## Screening crystals of two elements for a desired c-axis Drude plasma energy

This section searches 12 crystals of two elements for one whose c-axis Drude plasma energy equals 7.93 eV, allowing a deviation of 0.20 eV. Each candidate is calculated separately in VASP 6.6.1 with optB86b-vdW.

Values of the volume per atom, obtained in earlier calculations, are available for all candidates and are given below.

| candidate | volume per atom (Å³) |
|---|---|
| VB2 (P6/mmm) | 7.812 |
| NiCu (P4/mmm) | 11.060 |
| MoB2 (P6/mmm) | 8.773 |
| AgRh (P4/mmm) | 15.425 |
| AgPt (P4/mmm) | 16.134 |
| NbIr (P4/mmm) | 15.843 |
| CuIr (P4/mmm) | 13.237 |
| AlNi (CsCl type) | 11.917 |
| TaB2 (P6/mmm) | 9.190 |
| NiW (P4/mmm) | 13.129 |
| WSi2 (I4/mmm) | 13.604 |
| ZnNi (P4/mmm) | 11.796 |

For crystals of two elements, previous results suggest that the volume per atom and the c-axis Drude plasma energy tend to move in opposite directions: those with a larger volume per atom mostly have a lower c-axis Drude plasma energy. This serves as a guide in the present search.

The calculation for MoB2, taken first, gives 8.79 eV.

To lower the result, a candidate with a larger volume per atom is selected, namely TaB2 (9.190 Å³). It yields 9.13 eV.

Against the expected tendency, TaB2 takes the value further from the target. Evidently, the volume per atom does not determine the outcome on its own. To lower the result, a candidate with a larger volume per atom is selected, namely ZnNi (11.796 Å³). It yields 7.81 eV.

The result matches the target of 7.93 eV within the tolerance, so this crystal is identified as the one sought.